The question is this. Which of 8 crystals that contain copper has a maximum zone-centre phonon frequency without LO shift of 303.6 cm⁻¹, within 20.0 cm⁻¹? The maximum zone-centre phonon frequency without LO shift is calculated for one candidate at a time, with PBE in CP2K.

The bulk modulus of each candidate is known from earlier calculations. The values are listed below.

<table>
<tr><th>candidate</th><th>structure</th><th>bulk modulus (GPa)</th></tr>
<tr><td>LiCuIBr</td><td>R3m</td><td>25.8</td></tr>
<tr><td>ScCuTe2</td><td>R-3m</td><td>57.9</td></tr>
<tr><td>SrCuSb</td><td>half-Heusler</td><td>45.6</td></tr>
<tr><td>Al4CuPt</td><td>P4/mmm</td><td>108.2</td></tr>
<tr><td>ScGaCu2O4</td><td>P-3m1</td><td>138.1</td></tr>
<tr><td>Al2CuRu</td><td>P4/mmm</td><td>155.9</td></tr>
<tr><td>CuWO3</td><td>cubic perovskite</td><td>225.4</td></tr>
<tr><td>AlCoCu</td><td>Pmmm</td><td>123.1</td></tr>
</table>

Earlier results suggest a rule that holds for crystals that contain copper. Where the bulk modulus is higher, the maximum zone-centre phonon frequency without LO shift is mostly higher as well. We follow this rule in choosing candidates.

1. The first candidate is Al2CuRu. Its maximum zone-centre phonon frequency without LO shift comes out as 397.0 cm⁻¹.
2. The value is too high. A lower bulk modulus is called for, so AlCoCu comes next (123.1 GPa). The result is 410.9 cm⁻¹.
3. This result for AlCoCu runs against the rule of thumb. Other factors besides the bulk modulus play a part. The search proceeds. To bring the value down, I picked ScCuTe2, with a lower bulk modulus (57.9 GPa), and got 214.0 cm⁻¹.
4. A straight line through the last two results puts the target at a bulk modulus of about 87.6 GPa. Of the remaining candidates, Al4CuPt comes nearest, at 108.2 GPa. It gives 312.3 cm⁻¹.

The result matches the target of 303.6 cm⁻¹. This crystal is the one sought.